This section follows a search among 11 crystals that contain oxygen for a band gap of 7.29 eV, within 0.20 eV, in which the candidates are calculated one at a time with HSEsol in VASP. The geometries on which these values rest were obtained earlier by relaxation with PBE. The candidates are listed below together with their mean atomic mass, which is known already.

| candidate | structure | mean atomic mass (u) |
|---|---|---|
| LaScO3 | P3m1 | 46.4 |
| SrMnFeBiO6 | R3 | 50.3 |
| SiO2 | P6_222 | 20.0 |
| ZrHf2TiO8 | I-42m | 52.0 |
| SiO2 | P4_2/mnm | 20.0 |
| Au2AsPO8 | C2 | 52.3 |
| EuO | rock salt | 84.0 |
| Ti3CO8 | P3m1 | 23.6 |
| TaNbO5 | Imma | 50.6 |
| SiO2 | Pna2_1 | 20.0 |
| MgO | Pm-3n | 20.2 |

Earlier results for crystals that contain oxygen show that those with a higher mean atomic mass mostly have a smaller band gap. This guides the choice among the candidates.

A first calculation, for MgO, gives 4.35 eV. Since the result falls short of the target, we turn to a lower mean atomic mass and take SiO2 (P6_222), with 20.0 u, which gives 7.18 eV. The value lies within the tolerance, so this is the crystal the search was meant to find.